### Matching a required volume per atom among crystals that contain copper

Goal: a volume per atom of 11.640 Å³, within 0.500 Å³, among 11 crystals that contain copper. Candidates are run singly with PBE in VASP 6.6.1. Candidates and their mean atomic mass, known beforehand:

| candidate | mean atomic mass (u) |
|---|---|
| GaCuAg (R3m) | 80.4 |
| CuAg3O2 (Ibam) | 69.9 |
| ScCuSe2 (I-42d) | 66.6 |
| Cu2AgAuSn2 (I4mm) | 111.6 |
| Mg3Cu3Sb4 (P-43m) | 75.1 |
| SrTiCuO4 (I4mm) | 37.6 |
| Al4CoNi2Cu (Pmmm) | 43.5 |
| Mg7FeCu3Rh3 (P6_3/mmc) | 51.8 |
| Ni3Cu3Si2 (R-3m) | 52.9 |
| Cu3Bi2 (P-3m1) | 121.7 |
| ZrCuSiAs (P4/nmm) | 64.4 |

Earlier results for crystals that contain copper show that those with a higher mean atomic mass mostly have a larger volume per atom. This guides the choice of the next candidate.

First run: ScCuSe2, giving 24.778 Å³.

The value is too high. SrTiCuO4, whose mean atomic mass is lower at 37.6 u, gives 12.027 Å³.

That meets the target within the tolerance. This crystal is the one sought, and the search ends here.